We want the minimum direct gap of Ta2MoO8 (Cmm2) to be 3.86 eV, give or take 0.01 eV. The setting we change is the biaxial strain in the (100) plane. Each run is a PBE0@PBE calculation in GPAW 26.7.0. We did not relax the structures with the same method. That step was done with r2SCAN. Pick from 0, +0.8, +1.6 and +2.4 %. Those are the only settings we can run.

We start at +2.4 %. The result is 3.84 eV. Since the first setting was at the end of the list and gave a value that is too low, the remaining settings all lie on one side. We take +1.6 %. The result is 3.86 eV. This is close enough to the target of 3.86 eV, and we stop after two runs.